We want the strain along [110] under uniaxial stress at which Sr2TiMnO6 (P4/mmm) has a density of 5.419 g/cm³, within 0.005 g/cm³. The calculations for this are done with PBEsol in Quantum ESPRESSO 7.5. We can only run the calculations at the following settings: -1.2, 0, +1.2 and +2.4 %. Values in between are not available.

We start at 0 % and get 5.490 g/cm³. The current result is too high. We can use what we know, namely that stretching a crystal usually lowers its density, to pick +2.4 % as the next setting. It gives 5.420 g/cm³. This result is within the tolerance, and we are done after two runs.